The question considered is which of 14 crystals that contain calcium reaches a band gap of 2.87 eV, with a tolerance of 0.10 eV. The band gap is computed candidate by candidate, with LDA in the unnamed code.

Each candidate's volume per atom has already been calculated. The values are given in the table below.

| candidate | volume per atom (Å³) |
|---|---|
| CaC2 (I4/mmm) | 14.78 |
| CaB6 (Pm-3m) | 9.77 |
| CaC4O4 (I4_1/amd) | 12.90 |
| CaTiO3 (Pnma) | 10.68 |
| CaO (rock salt) | 13.04 |
| CaC2 (R-3m) | 15.81 |
| RbCaH3 (cubic perovskite) | 17.01 |
| Ca3Mg (P-6m2) | 34.28 |
| CaMg (R-3m) | 30.19 |
| CaPb (P4/mmm) | 27.29 |
| CaS (rock salt) | 21.53 |
| CaPd2As2 (I4/mmm) | 18.01 |
| CaPd3O4 (Pm-3n) | 11.36 |
| CaZn (rock salt) | 26.18 |

The choice of candidate is guided by earlier results for crystals that contain calcium: where the volume per atom is larger, the band gap is mostly smaller.

CaS is taken first. Its band gap comes out as 1.97 eV. Since the result is below target, RbCaH3 is chosen for its smaller volume per atom of 17.01 Å³. It gives 2.83 eV. With this result the target of 2.87 eV is met within the tolerance, and this crystal is therefore the answer.